The Young's modulus of 8 crystals of space group Cmmm is calculated one by one with SevenNet-0 in SevenNet 0.13.0 until one comes within 6.00 GPa of 263.90 GPa. The table below collects the formation energy of the candidates, as found in earlier calculations.

```
candidate  formation energy (eV/atom)
GeSnTe2O2                      -0.607
Mo5B6                          -0.562
YSc7N8                         -1.912
YTaO4                          -3.184
Fe2CoPt                        -0.108
GaFeCo2                        -0.163
Fe7PdPt8                       -0.174
NbSb2O7F                       -1.740
```

Since earlier results for crystals of space group Cmmm show that those with a higher formation energy mostly have a lower Young's modulus, the formation energy of each candidate offered a guide to where its Young's modulus would lie.

1. For the first candidate, Mo5B6, the calculated Young's modulus is 148.48 GPa.
2. This is too low, so a crystal with a lower formation energy is next: YSc7N8, whose formation energy is -1.912 eV/atom. It gives 264.80 GPa.

This crystal is the one that was looked for, and the search ends after two runs.